For Ag2Se (Pn-3m), the aim is a volume per atom of 27.82 Å³, within 0.04 Å³. The question is what pressure gets there, and PBEsol+D3(BJ) calculations in Quantum ESPRESSO 7.5 answer it. The search is confined to 0, 0.5, 1 and 1.5 GPa, as these are the only settings at which runs can be made.

A first calculation is made at 0 GPa. It returns 28.10 Å³.

It is well established that pressure lowers the volume per atom. Given that the current value is too high, 0.5 GPa is the natural next choice, and it yields 27.83 Å³.

That meets the target: at 0.5 GPa, the value is 27.83 Å³, after two runs in all.